We searched for the strain along [010] under uniaxial stress that gave Mg2Zn3CdO6 (Cm) a transverse strain of 1.024 %, within 0.100 %. The calculations used PBEsol in VASP 6.6.1. The answer had to come from runs at -3, -1.5, +1.5 and +3 %. Those were the only settings allowed.

The search began at +3 %, which gave −1.139 %. We had a value that was too low. The physics was clear: a crystal that is stretched in one direction usually shrinks across it. So −1.5 % came next. Its result was 0.539 %. The linear estimate from the last two runs was about −2.8 %. The nearest setting we could use was −3 %. There the value was 1.053 %. That fell within the tolerance. No further run was needed.